## The mean nearest-neighbour distance of InSe (single layer) as a function of biaxial strain in its plane

The task is to find the biaxial strain in its plane at which InSe (single layer) has a mean nearest-neighbour distance of 2.6528 Å, to within 0.0010 Å. Calculations with PET-OMAD-S, run in UPET, are used for this. The setting can take only the values -1.5, -0.75, 0, +0.75 and +1.5 %, and each run uses one of these.

At +0.75 %, the starting point, the result is 2.6490 Å. The current value is too low, and stretching a crystal usually moves its atoms apart. Accordingly, +1.5 % is chosen next. It gives 2.6564 Å. The target of 2.6528 Å falls between the results of two adjacent settings, +0.75 % and +1.5 %. Both miss the tolerance. The nearer result belongs to +1.5 % and is 2.6564 Å. On a straight line between the two results, the target is reached at about +1.14 %.